Out of 12 point defects in crystals that contain tellurium, I looked for one with a defect formation energy of 1.575 eV, within 0.100 eV. Each candidate was calculated in turn using PBEsol in GPAW.

The table below lists the maximum shift of a host atom of each candidate, taken from earlier calculations.

```
candidate   crystal structure                                                               defect  max. shift of a host atom (Å)
SnSb2Te2S2                  –           Sb vacancy (next to 3 S and 3 Te), sheet, cell of 27 atoms                            0.3
Na2Li2TeSe                R3m                                         Se vacancy, cell of 23 atoms                            0.4
GeSb2Te4                    –                   Te vacancy (next to 6 Sb), sheet, cell of 27 atoms                            0.4
Ga4TeSeS2                   –     Ga vacancy (next to 1 Ga, 2 S and 1 Te), sheet, cell of 31 atoms                            1.6
BeGeTeC            I2_12_12_1  Be vacancy, +3% biaxial strain in the (010) plane, cell of 31 atoms                            0.2
BiSbTe3                     –                           Bi-on-Sb antisite, sheet, cell of 20 atoms                            0.1
MoTe2                       –                           Mo-on-Te antisite, sheet, cell of 36 atoms                            0.3
GaInTeSe                    –                                  Ga vacancy, sheet, cell of 35 atoms                            1.8
GaCuTe2                 I-42d                                    Ga interstitial, cell of 33 atoms                            0.2
GeSnTeS                   R3m                                         Te vacancy, cell of 27 atoms                            0.6
Ge3Te2S                    Cm                     S-on-Ge antisite (site 3 of 3), cell of 24 atoms                            0.2
GeTe                      R3m                                         Ge vacancy, cell of 31 atoms                            0.1
```

Previous results indicate that, for point defects in crystals that contain tellurium, those with a larger maximum shift of a host atom tend to have a higher defect formation energy as well. I used this to select the candidates.

I began with the Mo-on-Te antisite in MoTe2, which gives 3.883 eV.

The value is above the target, so the next candidate has a smaller maximum shift of a host atom. This is the Bi-on-Sb antisite in BiSbTe3 (0.1 Å), which gives -0.240 eV.

Since the result is too low, I moved to the Ga interstitial in GaCuTe2, whose maximum shift of a host atom is larger at 0.2 Å, and this gives 1.604 eV.

As this falls within the tolerance, this crystal is the one sought, and no further crystals were examined.